**Target band gap search across crystals of three elements**

We search 11 crystals of three elements for one with a band gap of 5.45 eV, give or take 0.20 eV, running TASK in VASP for one candidate at a time. The structures come from an earlier relaxation with r2SCAN, a different method from the one used here. The table below gives the mean atomic mass, known in advance, for each candidate.

| candidate | structure | mean atomic mass (u) |
|---|---|---|
| Al5GaSb6 | P3m1 | 77.93 |
| TaSiSb | P4/nmm | 110.27 |
| AlGa4P5 | I-4m2 | 46.07 |
| Ga7As3P4 | R3m | 59.77 |
| BaSrGe | half-Heusler | 99.19 |
| ScAl5N6 | P-4m2 | 21.99 |
| TiGeO4 | F-43m | 30.75 |
| NbInO4 | I-4m2 | 45.29 |
| TiSnS4 | I-4 | 49.14 |
| In4BiSb3 | P-43m | 129.19 |
| VWB4 | Pmmm | 46.34 |

Within crystals of three elements, earlier results show that a higher mean atomic mass mostly means a smaller band gap. The search relies on this rule for these crystals only. The calculation for TaSiSb, our first pick, gives 0.00 eV. Too low. We pick TiGeO4 with a lower mean atomic mass of 30.75 u and obtain 5.41 eV. That matches 5.45 eV, and the search ends with this crystal after two runs.